At which share of Ga replaced by In does the lattice parameter a of AlGa4Sb5 (Cm) reach 7.89 Å, within 0.02 Å? You answer this with PET-OMAD-S calculations in UPET 0.3.1. You can run the calculation only at 0, 37.5, 62.5, 75 and 100 %.

You start at 75 % and obtain 7.80 Å. Too low, and with only one point you cannot tell the direction. The next run, at 100 %, gives 7.89 Å. This lies within the tolerance, so the search stops.